For Mg4HfSiO8 (C2/m), the pressure is varied until the volume per atom comes to 10.37 Å³ within 0.04 Å³. Runs use VASP 6.6.1 with r2SCAN. Runs are possible only at 0, 4, 8, 12 and 16 GPa.

Run 1 at 0 GPa: 10.61 Å³. The current value is too high. Since pressure lowers the volume per atom, the next run uses 8 GPa, which gives 10.15 Å³. A straight line through the last two runs reaches the target at about 4.2 GPa. The nearest available setting, 4 GPa, gives 10.37 Å³. With this result inside the tolerance, the search for 10.37 Å³ is complete.